# Which of the films with (110) faces has the wanted electron affinity?

We search 13 films with (110) faces for an electron affinity of 5.5 eV, within 0.1 eV, calculating one candidate at a time with PBE in GPAW. From earlier calculations, each candidate has the following band gap:

| candidate | crystal structure | film | band gap (eV) |
|---|---|---|---|
| AlSb(110) | zinc blende | 4.4 Å | 1.44 |
| GaAs(110) | zinc blende | 14.2 Å | 0.77 |
| HfSnS4(110) | I4_1/a | 8.8 Å | 0.99 |
| Si3GeC2(110) | C222_1 | 13.7 Å | 0.63 |
| ZrSnSe4(110) | Imma | 8.2 Å | 0.40 |
| SrCO3(110) | Pnma | 8.4 Å | 3.12 |
| SrC2(110) | I4/mmm | 8.7 Å | 1.79 |
| SnS(110) | Pnma | 9.5 Å | 0.94 |
| CsTlICl(110) | P4mm | 10.6 Å | 2.89 |
| Na2BrF(110) | P4/mmm | 14.0 Å | 4.38 |
| Hg3TeSe2(110) | – | 7 Å, Se at the surface | 0.53 |
| VCrO4(110) | I4_1md | 6.8 Å | 0.25 |
| Na2ClF(110) | P4/mmm | 10.6 Å | 5.02 |

Earlier results for films with (110) faces show that those with a larger band gap mostly have a smaller electron affinity. We use this to guide the choice. First we calculate SrC2(110), which gives an electron affinity of 2.8 eV. The result falls short, so we pick VCrO4(110), whose band gap is smaller at 0.25 eV. We obtain 5.9 eV. A linear estimate from the last two results points to a band gap of about 0.45 eV. We take ZrSnSe4(110), at 0.40 eV the closest remaining candidate, and obtain 5.5 eV. That value matches the target, 5.5 eV, and the search ends after three runs.